The question is at which biaxial strain in the (0001) plane the minimum direct gap of GaInCu2O4 (P-3m1) reaches 0.741 eV, within 0.008 eV. Calculations with PBE in VASP 6.6.1 answer it. The only settings that can be computed are -2.4, -1.2, 0, +1.2 and +2.4 %.

The search starts at 0 %. The result is 0.846 eV. This value is too high. One run does not show which way to go. A second run is therefore made at −2.4 %. It gives 0.905 eV. The direction was wrong. The next run goes the other way, to +1.2 %. It gives 0.797 eV. Drawing a straight line through the last two results gives about +3.1 % for the target. The nearest setting available is +2.4 %. It yields 0.739 eV. This is within the tolerance of the target. The search stops here.